### Tuning the volume per atom of Ti2Nb2CoRu3 (Fmmm) through the biaxial strain in the (100) plane

To find the biaxial strain in the (100) plane at which Ti2Nb2CoRu3 (Fmmm) attains a volume per atom of 14.96 Å³, within 0.01 Å³, we performed a series of PET-OMat-S calculations with UPET. Since runs are possible only at -2.25, -1.5, -0.75 and 0 %, the answer is restricted to these values.

Starting at 0 %, we obtain 15.15 Å³. It is known that stretching a crystal usually gives it more volume. As the current result was too high, this pointed to -1.5 % as the next setting, and the run there gave 14.96 Å³. This is close enough to the target of 14.96 Å³ to fall within the tolerance, which ended the search.